# Finding the share of B replaced by Ga that gives BN (zinc blende) a chosen shear modulus

This section looks for the share of B replaced by Ga that gives BN (zinc blende) a shear modulus of 247 GPa, allowing a tolerance of 10 GPa. The calculations were carried out with r2SCAN in VASP. It should be said that runs could only be carried out at 0, 25, 50, 75 and 100 %, and no intermediate settings were considered.

The first run, at 75 %, gives 147 GPa. As the value is too low and the right direction is not yet known, the next run was at 100 %. It gives 114 GPa. Since the last step went the wrong way, a run was made on the other side at 25 %, giving 246 GPa. The run at 25 % gives 246 GPa, close enough to 247 GPa, and the search stopped here after three runs.